# Matching a target band gap within crystals of three elements

We calculate the band gap of 15 crystals of three elements one by one with HSE06 in the unnamed code until one reaches 2.33 eV within 0.10 eV. The crystal structures come from an earlier relaxation with PBEsol. The following table gives the known mean atomic mass for each candidate.

| candidate | mean atomic mass (u) |
|---|---|
| Mn3CdGe2 (P6/mmm) | 70 |
| ZrVF6 (Fm-3m) | 32 |
| Co2ReSi (Heusler) | 83 |
| NaZnP (P4/nmm) | 40 |
| MnAlCo2 (Heusler) | 50 |
| TiNiSi (half-Heusler) | 45 |
| Zr3TiO8 (Pm-3m) | 37 |
| PrVO3 (cubic perovskite) | 48 |
| Al3In3S7 (Pm) | 50 |
| TiC2O6 (C222) | 19 |
| FeCo3Si2 (C2/m) | 48 |
| AgH2N (I-4) | 31 |
| Ca2In2O5 (Ima2) | 43 |
| Al6GaP7 (R3m) | 32 |
| Zn3SnO4 (P4/mmm) | 47 |

The search relies on earlier results for crystals of three elements, in which a higher mean atomic mass mostly comes with a smaller band gap.

1. First we calculate Zn3SnO4 and obtain 0.00 eV.
2. The result is too low, so we move to a crystal with a lower mean atomic mass: TiC2O6, with 19 u. It gives 4.38 eV.
3. We are above the target and move to a higher mean atomic mass: Ca2In2O5, at 43 u, yields 2.38 eV.

This crystal meets the criterion, and the search closes.